A screen of crystals that contain tantalum by bulk modulus

The target is a bulk modulus of 129 GPa, within 6 GPa. There are 11 crystals that contain tantalum to choose from. Candidates are calculated one by one, using SevenNet-0 in SevenNet 0.13.0.

We start from known values. Earlier calculations give the formation energy of all candidates, listed here.

```
candidate    structure  formation energy (eV/atom)
TaCo6W          P4/mmm                     -0.1361
Ta8Nb2Ge5         C2/m                     -0.1375
Ta2Co12P7          P-6                     -0.6695
HfTaSi4           Pmma                     -0.5063
TaC            WC type                     -0.2520
TaC           P6_3/mmc                     -0.4371
TaNb2Co8Mo        P3m1                     -0.1846
TiTaW2          P4/mmm                     -0.2075
HfTiTaNbN4        P2/m                     -1.3967
LaScTa2O8           Cm                     -3.1980
Na4Ta3SbO12        P-1                     -2.4215
```

Earlier results cover crystals that contain tantalum. In them, the bulk modulus is mostly higher where the formation energy is higher. This helps decide which candidate to try.

Start with HfTiTaNbN4. The calculation gives 279 GPa. This lies above the target. A lower formation energy should help. LaScTa2O8 is taken next, with a formation energy of -3.1980 eV/atom. The result is 88 GPa. This lies below the target. A higher formation energy should help. Na4Ta3SbO12 is taken next, with a formation energy of -2.4215 eV/atom. The result is 120 GPa. The search ends here without a match. The results so far and the guiding rule place the wanted formation energy between -2.4215 eV/atom and -1.3967 eV/atom. No untried candidate falls in that range. The closest result came from Na4Ta3SbO12, with 120 GPa.